Target: a formation energy of −2.043 eV/atom within 0.090 eV/atom. Candidates: 11 crystals that contain tungsten. Calculations: PBE, VASP, one at a time. The table lists the mean nearest-neighbour distance of each candidate as obtained in earlier calculations.

```json
[
  {"candidate": "TaW3CN3 (P3m1)", "mean nearest-neighbour distance (Å)": 2.18},
  {"candidate": "WSi2PbO8 (Pm)", "mean nearest-neighbour distance (Å)": 1.84},
  {"candidate": "ScCuW2O8 (P2)", "mean nearest-neighbour distance (Å)": 1.91},
  {"candidate": "WMo2 (Fmmm)", "mean nearest-neighbour distance (Å)": 2.74},
  {"candidate": "HfWSi2O8 (Pm)", "mean nearest-neighbour distance (Å)": 1.88},
  {"candidate": "Ta2W3 (Fmmm)", "mean nearest-neighbour distance (Å)": 2.76},
  {"candidate": "CrWMo2N4 (P-3m1)", "mean nearest-neighbour distance (Å)": 2.13},
  {"candidate": "Zr2WMoN4 (P-6m2)", "mean nearest-neighbour distance (Å)": 2.12},
  {"candidate": "WMoSiN (Pmm2)", "mean nearest-neighbour distance (Å)": 2.28},
  {"candidate": "Ta4NbWCN5 (Pm)", "mean nearest-neighbour distance (Å)": 2.08},
  {"candidate": "Ta3WC2N2 (Cm)", "mean nearest-neighbour distance (Å)": 2.22}
]
```

Trend for crystals that contain tungsten from earlier results: larger mean nearest-neighbour distance, mostly higher formation energy. The candidates are chosen accordingly.

The first candidate is Ta2W3. Its formation energy: −0.040 eV/atom. Since the last result is too high, the next candidate has a smaller mean nearest-neighbour distance: Ta4NbWCN5, at 2.08 Å, giving −0.952 eV/atom. Too high, so a crystal with a smaller mean nearest-neighbour distance is next: WSi2PbO8, with mean nearest-neighbour distance 1.84 Å. It gives −2.007 eV/atom. This meets the target of −2.043 eV/atom, so the search ends with this crystal.